### Determination of the biaxial strain in the (001) plane that gives Al4SbAs3 (P-43m) the required volume per atom

The question addressed here is which biaxial strain in the (001) plane gives Al4SbAs3 (P-43m) a volume per atom of 24.63 Å³, with a tolerance of 0.03 Å³. The answer is obtained from r2SCAN calculations in the unnamed plane-wave code. The set of admissible settings is restricted to -0.75, 0, +0.75 and +1.5 %.

The search begins at 0 %, where the result is 24.44 Å³.

With the value too low, the relation that stretching a crystal usually gives it more volume determines the side on which to continue. The run at +1.5 % returns 24.82 Å³.

The straight line through the two latest results crosses the target at about +0.75 %. Accordingly, the next run is made at +0.75 %, the closest available setting. It gives 24.63 Å³.

The deviation from 24.63 Å³ is within the tolerance. The search is therefore complete after three runs.